We determine the pressure for which the entropy at 298 K of Au (fcc) comes to 47.6 J/(K·mol of atoms), within 0.3 J/(K·mol of atoms), by a sequence of calculations with PET-OMAD-S in UPET 0.3.1. At settings other than 0, 3, 6 and 12 GPa, no runs could be done.

The calculation at 0 GPa serves as a starting point and gives 48.5 J/(K·mol of atoms).

At the outermost setting the first result exceeds the target. The remaining candidates all lie on one side of it, so 6 GPa follows, with the result 45.9 J/(K·mol of atoms).

A straight line fitted through the two latest points meets the target near 2.1 GPa. The closest setting available, 3 GPa, yields 47.0 J/(K·mol of atoms).

The settings 0 GPa and 3 GPa are adjacent, and the target of 47.6 J/(K·mol of atoms) lies between their results, but neither result falls within the tolerance. The closer of the two is 3 GPa, with 47.0 J/(K·mol of atoms). Linear interpolation between them reaches the target at about 1.8 GPa.